### Screening crystals that contain oxygen by band gap

The question now is which of 11 crystals that contain oxygen has a band gap of 5.309 eV, to within 0.200 eV. I calculate the band gap with MN12-SX in VASP 6.6.1, one candidate at a time. The geometries used here come from an earlier relaxation with HSE06, which is a different method. The following table gives the mean atomic mass of the candidates, which is known beforehand.

| candidate | structure | mean atomic mass (u) |
|---|---|---|
| LaYSi2O7 | C2/m | 36.0 |
| BaSrO2 | P4/mmm | 64.2 |
| LaYSi2O7 | C2 | 36.0 |
| SrCdO2 | P4/mmm | 58.0 |
| Sc3Al3WO12 | R3 | 31.1 |
| Sc3Ga3WO12 | R3 | 37.9 |
| SrMgO2 | P4/mmm | 36.0 |
| LaAuO2 | Pnnm | 92.0 |
| Bi2TeO2 | I4/mmm | 115.5 |
| SrCaO2 | P4/mmm | 39.9 |
| WO3 | ReO3 type | 58.0 |

Earlier results tell me that, for crystals that contain oxygen, the band gap mostly goes down when the mean atomic mass goes up. This guides which candidate I try next.

The first candidate is SrCaO2. It gives 4.909 eV.

The result is too low. The next candidate should have a lower mean atomic mass, so I take LaYSi2O7 (C2/m), with 36.0 u, and obtain 5.997 eV.

The result is too high. The next candidate should have a higher mean atomic mass, so I take Sc3Ga3WO12, with 37.9 u, and obtain 5.191 eV.

This is close enough to the target of 5.309 eV, so I stop here with this crystal after three runs.